Which biaxial strain in the (001) plane gives GeSn (I2_12_12_1) a mean nearest-neighbour distance of 2.548 Å? The tolerance is 0.001 Å. Runs with GFN1-xTB in tblite 0.8.0 settle this. Each run must use one of the settings -2.4, -1.6, -0.8 and 0 %.

At 0 % the result is 2.553 Å. The result up to now is too high. The relevant fact is that stretching a crystal usually moves its atoms apart. This points toward -0.8 %. At -0.8 % the value is 2.548 Å. The tolerance is met. The search is complete after two runs.